I am searching for the strain along [1-100] under uniaxial stress that brings the density of ZrSe2 (CdI2 type) to 5.849 g/cm³, within 0.007 g/cm³. Each run is an LDA calculation in SIESTA. I can only run the calculations at -2, -1, 0, +1 and +2 %.

At −1 % the result is 5.808 g/cm³. So far the result is too low. I know that stretching a crystal usually lowers its density, so the next setting to try was −2 %. It gave 5.846 g/cm³. This is within tolerance, so the search ends after two runs.